Selection of crystals of space group P3m1 by volume per atom

Which of 14 crystals of space group P3m1 has a volume per atom of 12.06 Å³, to within 0.60 Å³? To answer this, the volume per atom is calculated for individual candidates in turn, using PBEsol in VASP.

For all candidates, the mean atomic mass is available in advance, as given in the following table.

| candidate | mean atomic mass (u) |
|---|---|
| Sc3In4BN8 | 44.81 |
| InAgAu2 | 154.16 |
| TiV2MoN4 | 37.72 |
| Zn2CdTeSe2 | 88.12 |
| YAl2N3 | 30.82 |
| InNi2CuBi | 100.95 |
| Zn2Hg2SeS3 | 88.39 |
| LaFeO3 | 48.55 |
| TaWMoP3 | 92.28 |
| NaSbTeSe | 87.83 |
| Cd2Hg2TeS3 | 106.22 |
| Hf2TiPb3O9 | 78.03 |
| Zn5CuO6 | 40.54 |
| NbVSi3C5 | 28.82 |

The selection relies on a trend seen in earlier results for crystals of space group P3m1: those with a higher mean atomic mass mostly have a larger volume per atom.

Starting with Sc3In4BN8, the calculation yields a volume per atom of 13.92 Å³. The result lies above the target, so TiV2MoN4 is taken next because of its lower mean atomic mass of 37.72 u. It gives 9.03 Å³. With the result too low, a candidate with a higher mean atomic mass is selected, namely Zn5CuO6 at 40.54 u. It yields 11.75 Å³. This is the crystal that was sought, and the search ends.